Target: a Young's modulus of 133.61 GPa within 2.00 GPa, among 14 crystals that contain indium. Each candidate is calculated in turn with PBE+D3(BJ) in CP2K 2026.2.

Earlier calculations give the following values of mean nearest-neighbour distance for the candidates:

```
candidate     structure  mean nearest-neighbour distance (Å)
InAlSb2           I-42d                               2.7115
LiIn2CuTe4          I-4                               2.6562
InP           NiAs type                               2.7573
GaInSe2          P6_3mc                               2.5791
InN         zinc blende                               2.1811
Ca2LiIn         Heusler                               3.2972
AlInSbAs           Pmm2                               2.5893
AlGaInP3           Imm2                               2.3990
InAlSb2           P-4m2                               2.7231
GaInSeS           P-6m2                               2.5161
GaInSb2             R3m                               2.7151
InN           NiAs type                               2.3708
AlInAsP            Pmm2                               2.4526
AlInP2            P-4m2                               2.4205
```

Earlier results for crystals that contain indium show that a larger mean nearest-neighbour distance mostly goes with a lower Young's modulus. This guides the choice among the candidates. AlInAsP comes first and gives 90.53 GPa. This is too low, so a crystal with a smaller mean nearest-neighbour distance comes next: InN (zinc blende), with 2.1811 Å. It gives 133.73 GPa. The result is within the tolerance, and this crystal is the one sought.